Which pressure gives AlGaBN3 (P3m1) a volume per atom of 9.293 Å³, within 0.010 Å³, is determined here by calculations with PBE in VASP. Runs could be performed at 0, 1.5, 3 and 4.5 GPa and at no other settings.

Starting at 3 GPa, the value obtained is 9.351 Å³.

The value so far was too high. Since pressure lowers the volume per atom, the next run moved to 4.5 GPa, which gave 9.289 Å³.

Since this is within the tolerance of the target value, the search was complete after two runs.

An interpolation between the runs puts exactly 9.293 Å³ at about 4.40 GPa.